Selecting from crystals that contain lead by minimum direct gap

The question is which of 13 crystals that contain lead has a minimum direct gap of 1.78 eV, within 0.08 eV. The minimum direct gap is calculated for one candidate at a time with PBEsol in ABINIT 10.8.3. The table below lists the formation energy of each candidate, as obtained in earlier calculations.

| candidate | structure | formation energy (eV/atom) |
|---|---|---|
| HfTiPb2O6 | Fm-3m | −2.4766 |
| ZrTi2Pb3O9 | P4mm | −2.4231 |
| BaTi2PbO6 | Amm2 | −2.8030 |
| Ti2SnPb3O9 | P4mm | −2.0545 |
| CsPbBrCl2 | P4/mmm | −1.5027 |
| Cs2Pb2Br3Cl3 | P-4m2 | −1.4786 |
| ScNbPb2O6 | Amm2 | −2.3498 |
| TiPbTeO2 | P4mm | −1.6581 |
| CdPbSeS | R3m | −0.5246 |
| Li2Nb2PbO7 | I4/mmm | −2.3772 |
| PbSe | rock salt | −0.5376 |
| CdPbSeS | Pmm2 | −0.4027 |
| SnPb6Te7 | R-3 | −0.3610 |

Among crystals that contain lead, earlier results indicate that a higher formation energy mostly goes with a smaller minimum direct gap. The search uses this as a guide.

1. Beginning with CsPbBrCl2, the calculation yields a minimum direct gap of 1.51 eV.
2. Since the value falls short of the target, the next candidate should have a lower formation energy. The calculation for TiPbTeO2, whose formation energy is −1.6581 eV/atom, gives 0.69 eV.
3. The result for TiPbTeO2 departs from the expected trend and lies further from the target. This indicates that the formation energy alone does not govern the outcome. The search proceeds nonetheless. Since the value falls short of the target, the next candidate should have a lower formation energy. The calculation for BaTi2PbO6, whose formation energy is −2.8030 eV/atom, gives 1.80 eV.

This lies within the tolerance, and the crystal is accordingly the one being looked for.